We look for the biaxial strain in the (001) plane that brings the density of SiGeSn2O8 (Pm) to 6.375 g/cm³, within 0.020 g/cm³, calculating each setting with PBEsol in VASP. Only the settings -3, -1.5, 0, +1.5 and +3 % are available, so the search is limited to these values.

Run one is at 0 %. It gives 6.218 g/cm³. The current value is too low. From physics, stretching a crystal usually lowers its density. That points us to −1.5 %, and the run gives 6.298 g/cm³. A linear estimate based on the last two runs gives −2.9 %. Next is −3 %, the closest available setting, with a result of 6.388 g/cm³. That result is close enough to the target of 6.375 g/cm³, and we stop after three runs.